### The density of states near the Fermi level of In4Ni7Au (P-6m2) as a function of pressure

At what pressure is the density of states near the Fermi level of In4Ni7Au (P-6m2) equal to 0.595 states/eV per atom, within 0.004 states/eV per atom? We settle this with PBEsol calculations in VASP. Calculations can be done at 0, 4, 8, 12 and 16 GPa and at no other settings.

Our first calculation is at 4 GPa, and it gives 0.656 states/eV per atom.

That is too high, and one run cannot tell us which way to go, so we try 0 GPa next. It gives 0.682 states/eV per atom.

The last two runs, joined by a straight line, point to roughly 13.4 GPa. We take 12 GPa, the nearest option, which gives 0.614 states/eV per atom.

Drawing a straight line through the last two results, we expect the target at about 15.4 GPa. At 16 GPa, the nearest setting we can use, the result is 0.596 states/eV per atom.

That meets the target, so we stop after four runs.